# Adjusting pressure to reach a chosen Fermi velocity in NiAs (NiAs type)

Question: at which pressure does the Fermi velocity of NiAs (NiAs type) reach 5.86 ×10⁵ m/s, within 0.02 ×10⁵ m/s? Calculations with PBEsol in VASP are used to find out. Runs can be done only at 0, 2.5, 5, 7.5 and 10 GPa.

At 10 GPa the result is 6.17 ×10⁵ m/s.

Too high on the first run, which already used an extreme setting. The remaining choices all lie on one side. Trying 5 GPa: 5.99 ×10⁵ m/s.

Straight-line estimate: 1.4 GPa. The run at 2.5 GPa, nearest to it, yields 5.90 ×10⁵ m/s.

Continuing past the last setting, 0 GPa is tried and yields 5.81 ×10⁵ m/s.

Search ends without a match. 0 GPa and 2.5 GPa are adjacent settings, and 5.86 ×10⁵ m/s falls between their results. Neither is within the tolerance. The nearer one is 2.5 GPa, with 5.90 ×10⁵ m/s. Linear interpolation puts the target at about 1.4 GPa.